Which biaxial strain in the (100) plane puts the band gap of ZrO2 (Pca2_1) at 3.67 eV, within 0.01 eV? Calculations with PBEsol in SIESTA 5.4.2 settle it. Runs are only available at 0, +1, +2 and +3 %.

A first run at 0 % gives 3.75 eV.

The value from the first run, at the edge of the available settings, is too high. That leaves one direction only, and +1 % gives 3.67 eV. That is close enough, so the search stops after two runs.